**Control of gap between filled and empty levels in CaCl2 (Pnnm) by share of Cl replaced by S**

We determine, with PBEsol calculations in Quantum ESPRESSO 7.5, the share of Cl replaced by S that brings the gap between filled and empty levels of CaCl2 (Pnnm) to 0.797 eV within 0.060 eV. The available settings are limited to 0, 6.25, 12.5 and 25 %.

The first run, at 0 %, gives 5.360 eV. With the extreme setting already giving too high a value, only settings in one direction are left to test. Next is 12.5 %, with a result of 0.658 eV. With the target bracketed by the runs at 0 % and 12.5 %, the next setting is 6.25 %, which gives 0.802 eV. The result lies within the tolerance, so the search stops here.